**Dependence of the band gap of NaIO2F2 (Cmcm) on biaxial strain in the (010) plane**

The search described here concerns the biaxial strain in the (010) plane at which the band gap of NaIO2F2 (Cmcm) attains 5.79 eV, allowing a deviation of 0.01 eV. It relies on calculations with HSE06@PBE, run in GPAW. The atomic positions and cell shapes were taken from earlier relaxations carried out with PBEsol. Only the settings -1.2, 0, +1.2 and +2.4 % are accessible to calculation.

At 0 %, the first run produces a value of 5.70 eV.
The value falls short of the target, but one run gives no indication of the direction to take. A second run at +2.4 % gives 5.87 eV.
The last two runs, joined by a straight line, indicate the target at roughly +1.3 %. The closest setting that can be used is +1.2 %, where the result is 5.79 eV.
The result is therefore close enough to the target of 5.79 eV, and the search ends after three runs.